At which strain along [001] under uniaxial stress does Ga5InAs3P3 (Pm) reach a volume per atom of 22.513 Å³, within 0.020 Å³? This is determined by calculations with MACE-MPA-0+D3(BJ) in MACE. Calculations are available only at 0, +1, +2 and +3 %.

Starting value: 22.373 Å³ at 0 %. +2 % is chosen next. The value so far is too low, and stretching a crystal usually gives it more volume. The run with +2 % gives 22.567 Å³.

A straight line through the last two runs reaches the target at about +1.4 %. The nearest available setting is +1 %, which gives 22.473 Å³. Result: no setting within the tolerance. Neighbouring settings +1 % and +2 % give values on either side of 22.513 Å³. The nearer one is +1 %, at 22.473 Å³. Interpolating linearly, 22.513 Å³ would be reached at about +1.4 %.